### The share of Mo replaced by W at which MoTe2 (single layer) attains a prescribed maximum zone-centre vibration frequency

The maximum zone-centre vibration frequency of MoTe2 (single layer) is to be brought to 287.37 cm⁻¹, within 2.00 cm⁻¹, by choosing the share of Mo replaced by W. Calculations use PET-OMat-S in UPET 0.3.1. Only the settings 0, 25, 50, 75 and 100 % are available for calculation.

A first calculation at 100 % gives 242.09 cm⁻¹. A value that is too low at the end of the range leaves only one direction open. This was the case for the first run. The next run used 75 %. The calculation gave 272.70 cm⁻¹.

The direction was right, but the step was short. At 50 %, further on, the result is 281.28 cm⁻¹. A straight line through the last two runs reaches the target at about 32 %. The nearest available setting is 25 %, which gives 287.12 cm⁻¹. This result matches the target of 287.37 cm⁻¹ within the tolerance. The search ends here, after four runs.